### Transverse strain of Si5Ge3SnC3 (P3m1) as a function of strain along [0001] under uniaxial stress

At which strain along [0001] under uniaxial stress does the transverse strain of Si5Ge3SnC3 (P3m1) reach -0.29 %, within 0.03 %? Calculations with GFN1-xTB in tblite are used to find out. Runs can be done only at -1, -0.5, +0.5 and +1 %, and at no other settings.

The first run, at -1 %, gives 0.28 %. So far the result is too high, and a crystal that is stretched in one direction usually shrinks across it. That points to -0.5 %, and the run there gives 0.14 %.

The last two runs, joined by a straight line, suggest about +1.04 %. At +1 %, the nearest setting on offer, the result is -0.27 %. That is within tolerance of the target, so the search stops here after three runs.

Here are all the runs from above, in the order they were carried out.

```
strain (%)  transverse strain (%)
-1                           0.28
-0.5                         0.14
1                           -0.27
```